The question to be answered is at which pressure the mean nearest-neighbour distance of TaNb2N3 (Immm) reaches 2.170 Å, within 0.001 Å. It is answered by calculations with r2SCAN in VASP. Only a limited set of settings is available for the calculations, namely 0, 2, 4 and 6 GPa.

First, the calculation is carried out at 0 GPa. The result is 2.174 Å. It is known that pressure usually brings the atoms closer together. With the current value too high, the setting is therefore moved to 2 GPa, and 2.171 Å is obtained. Since this lies within the tolerance, no further run is needed.